## Which pressure brings GeTe (R3m) to the desired lattice parameter c

I looked for the pressure at which GeTe (R3m) has a lattice parameter c of 10.471 Å, allowing 0.030 Å either way, using r2SCAN in GPAW 26.7.0. Please keep in mind that the runs are restricted to 0, 1.5, 3 and 4.5 GPa.

The starting point was 0 GPa, where the result was 10.967 Å.

It is known that pressure usually shortens the lattice parameters. As the value was too high, the next run used 3 GPa, and the result was 10.465 Å.

As this is within the tolerance, no further runs were needed. The search took two runs in total.